The question is at which pressure the Fermi velocity of AlSb (R-3m) reaches 14.559 ×10⁵ m/s, within 0.060 ×10⁵ m/s. Calculations with LDA in GPAW 26.7.0 answer it. Calculations are available only at 0, 2, 4 and 8 GPa, so the answer must be chosen from these settings.

A first calculation at 0 GPa yields 13.339 ×10⁵ m/s. A value below the target at the extreme first setting leaves only the settings on one side. Of these, 2 GPa comes next and yields 13.708 ×10⁵ m/s.

From a linear estimate based on the last two runs, the target should lie near 6.6 GPa. The run at 8 GPa, the nearest available setting, gives 14.596 ×10⁵ m/s. The target of 14.559 ×10⁵ m/s is thereby reached within the tolerance, after three runs in total.